Finding the share of Ca replaced by Sr that gives Ca (fcc) a desired Grüneisen parameter

We ask at which share of Ca replaced by Sr the Grüneisen parameter of Ca (fcc) reaches 0.975, within 0.004, and answer this with PBEsol calculations in VASP. Runs are available at 0, 25, 50, 75 and 100 % and at no other settings.

A first run at 75 % returns 0.995. The result is above the target, but from one run the direction to take is unclear. A run at 25 % gives 1.030. That step moved away from the target, so we turned around and tried 100 %, which yields 0.978. This meets the target of 0.975 within the tolerance, which concludes the search.